This section searches 9 crystals that contain manganese for one with an elastic constant C11 of 58.9 GPa. A deviation of 8.0 GPa is allowed. Each candidate is calculated separately with SevenNet-l3i5 in SevenNet. For each candidate, the mean nearest-neighbour distance is already known from earlier work. The table shows these values.

```
candidate   structure  mean nearest-neighbour distance (Å)
MnZnTe2          P312                                2.882
Mn3Co2Ni       P4/mmm                                2.494
MnCu3N         P4/mmm                                2.073
Mn6AlSi          Pm-3                                2.300
MnFeCo3Ni3      P-4m2                                2.473
MnAlNi       P6_3/mmc                                2.420
Mn3CoNiPt        P4mm                                2.543
MnPd2Sb       Heusler                                2.802
MnCoRu2Ge2       P3m1                                2.487
```

Among crystals that contain manganese, a larger mean nearest-neighbour distance mostly goes with a lower elastic constant C11. This is known from earlier results. It helps us choose the next candidate.

The first crystal to be calculated is MnCu3N. It gives 281.5 GPa. This result is too high. So the next candidate should have a larger mean nearest-neighbour distance. I chose Mn3CoNiPt, with a mean nearest-neighbour distance of 2.543 Å. It gives 187.0 GPa. The last result is above the target. So I looked for a larger mean nearest-neighbour distance. MnPd2Sb has a mean nearest-neighbour distance of 2.802 Å and gives 104.0 GPa. Since the value is too high, the search moves to a larger mean nearest-neighbour distance. The next candidate is MnZnTe2, with 2.882 Å. It gives 63.9 GPa. The result lies within the tolerance. This crystal is the answer, found after four runs.